### Screening films that contain gallium for a target ionisation energy

This section follows a search through 12 films that contain gallium for an ionisation energy of 5.72 eV, with a tolerance of 0.05 eV, where each candidate was calculated in turn with r2SCAN in the unnamed plane-wave code. Before these calculations, all structures were relaxed with PBEsol. The table below lists the band gap of each candidate, as known from earlier calculations.

| candidate | crystal structure | film | band gap (eV) |
|---|---|---|---|
| Ga5InP6(010) | Cm | 11.7 Å | 1.297 |
| AlGaInAs3(110) | C222_1 | 11.0 Å | 0.461 |
| Ga4InAs5(11-20) | R3m | 6.1 Å | 0.488 |
| Ga5AsP4(11-20) | R3m | 3.9 Å | 2.037 |
| Ga3AlN4(010) | Cm | 4.7 Å | 1.874 |
| GaInO3(100) | – | 13 Å, In at the surface | 2.473 |
| Ga5SbAs2P2(100) | Imm2 | 8.0 Å | 0.861 |
| Ga3AlAs4(11-20) | R3m | 6.0 Å | 0.440 |
| Al2GaBSb2As2(010) | Cm | 10.0 Å | 0.882 |
| Ga2SbAs(11-20) | R3m | 6.3 Å | 0.267 |
| Ga4BN5(10-10) | – | 14 Å, B at the surface | 2.262 |
| AlGa4InAs2P4(010) | Cm | 11.9 Å | 1.088 |

Since earlier results for films that contain gallium mostly pair a larger band gap with a higher ionisation energy, candidates were chosen with this in mind.

1. The first candidate is AlGaInAs3(110), whose ionisation energy comes out as 4.68 eV.
2. As the result falls short of the target, Ga5AsP4(11-20), with a larger band gap of 2.037 eV, is calculated next and gives 5.72 eV.

The value is close enough to 5.72 eV to identify this crystal as the one sought, after two runs.